For TiVW2O8 (Immm), we searched for the biaxial strain in the (001) plane at which the strain normal to the plane equals 0.39 % to within 0.08 %, using PBE as implemented in the unnamed code. Runs could be performed only at -2.4, -1.2, +1.2 and +2.4 %.

The search begins at -2.4 %, with a result of 0.79 %. At this point the value is too high. It is known that a crystal that is stretched in a plane usually gets thinner across it. Following this, we chose +1.2 %, which gives -0.42 %.

Fitting a straight line to the last two points gives an estimate of about -1.2 %. The next run is at the nearest available setting, -1.2 %, and gives 0.40 %. With this, the target of 0.39 % is met within the tolerance, and the search is finished after three runs.